The question here concerns Ga3InTe2Se2 (P3m1): for what biaxial strain in the (0001) plane is its volume per atom equal to 27.92 Å³, within 0.05 Å³? I address it with vdW-DF-cx, as implemented in SIESTA. The available data are limited to the settings -2.4, -1.6, -0.8 and 0 %.

The run at 0 %, with which I began, gives 28.90 Å³. It is known that stretching a crystal usually gives it more volume. With the current value too high, this points me towards -0.8 %, where the result is 28.58 Å³. A linear estimate from the last two results places the target near -2.45 %. I therefore ran at -2.4 %, the closest setting available, which gives 27.92 Å³. This meets the target of 27.92 Å³ within the tolerance, which concludes the search.